Problem: at which biaxial strain in the (001) plane does the volume per atom of CdCu2SnO4 (C2/m) reach 13.572 Å³, within 0.020 Å³? We answer this with calculations using PBEsol+U in VASP. Only the settings -2, -1, 0, +1 and +2 % are available for the calculations.

Step 1: run at 0 %. The value is 13.824 Å³. The value so far is too high. We know that stretching a crystal usually gives it more volume. This tells us which side to search. The next setting is -1 %, and it gives 13.702 Å³. A straight line through the last two runs reaches the target at about -2.1 %. The nearest available setting is -2 %. It gives 13.571 Å³. The value matches the target within the tolerance. The search is complete after three runs.